Our target is an in-plane stress of −6.1 GPa for V6AlSb (Pm-3), within 0.5 GPa. We vary the biaxial strain in the (111) plane and calculate each setting with PET-OMat-S in UPET 0.3.1. We restrict the search to -3, -1.5, +1.5 and +3 %, since the setup allows runs at these settings only.

We begin with a run at +3 %, which gives 4.7 GPa.

The result so far is too high. Since more stretching needs more tensile stress, the search moves to −1.5 %, which gives −2.0 GPa.

Drawing a straight line through the last two results, we expect the target at about −4.3 %. The closest setting we can use is −3 %, which gives −6.0 GPa.

This falls within the tolerance, which completes the search in three runs.

The following table collects every run from the steps above in the order we carried them out.

<table>
<tr><th>strain (%)</th><th>in-plane stress (GPa)</th></tr>
<tr><td>3</td><td>4.7</td></tr>
<tr><td>−1.5</td><td>−2.0</td></tr>
<tr><td>−3</td><td>−6.0</td></tr>
</table>